Calculations with SevenNet-0 in SevenNet were made one candidate at a time to find which of 13 crystals of space group Im-3m had a shear modulus of 81.8 GPa, with a tolerance of 3.0 GPa. For each candidate, the mean nearest-neighbour distance was available from previous calculations, as the table shows.

```
candidate	mean nearest-neighbour distance (Å)
Na4Ta3NbO12	2.157
Ba4ZrSn3O12	2.270
In4Pt	2.754
AgMo7	2.749
Ba4HfSn3O12	2.268
FeMo7	2.718
Ta7In	2.889
Mn3FeIr12	2.684
Rb3NaMg4F12	2.211
MnZn4	2.413
Ta3NbAl12	2.825
Cs4SnPb3F12	2.632
MnAl3Ni4	2.505
```

Among crystals of space group Im-3m, a larger mean nearest-neighbour distance had mostly gone with a lower shear modulus in earlier results. The choice of candidates followed this trend.

The search began with MnAl3Ni4, which gave 33.2 GPa. As the value was below the target, Na4Ta3NbO12 was calculated next, having a smaller mean nearest-neighbour distance, 2.157 Å. It gave 99.7 GPa. A linear estimate from the last two results placed the target near a mean nearest-neighbour distance of 2.251 Å. The closest remaining candidate was Ba4HfSn3O12, with 2.268 Å, which gave 85.3 GPa. A straight line through the two most recent results met the target at a mean nearest-neighbour distance of about 2.295 Å. Since Ba4ZrSn3O12 came nearest with 2.270 Å, it was taken next and gave 83.6 GPa. This result met the target of 81.8 GPa within the tolerance, so the crystal sought had been identified after four runs.